This section describes a search among 11 crystals of three elements for a volume per atom of 38.5 Å³ (tolerance 0.7 Å³). Candidates were calculated sequentially with MACE-MPA-0 in MACE 0.3.16. The candidates and their known mean atomic mass are as follows.

```
candidate           mean atomic mass (u)
TiNbO4 (P2_1)                       34.1
AlCoCu2 (P4mm)                      53.3
VMnBe (Ama2)                        38.3
Sr3Ga2Se6 (I4/mmm)                  79.6
TaSbSe5 (Pm)                        99.7
WSiGe (Ibam)                        94.9
Ta3Nb3Ga4 (Amm2)                   110.0
Mg3CdO4 (C2/m)                      31.2
AlGa2P3 (I-4m2)                     43.2
Al4CuRh (P4/mmm)                    45.7
TaSeO (Cmmm)                        92.0
```

The choice of the next candidate draws on earlier results for crystals of three elements, in which a higher mean atomic mass was mostly accompanied by a larger volume per atom.

1. The first candidate is TaSeO, for which the volume per atom comes out at 16.8 Å³.
2. Since the result is too low, a candidate with a higher mean atomic mass was selected, namely TaSbSe5 (99.7 u), which gives 38.2 Å³.

This crystal is therefore the one sought, and the search ends here.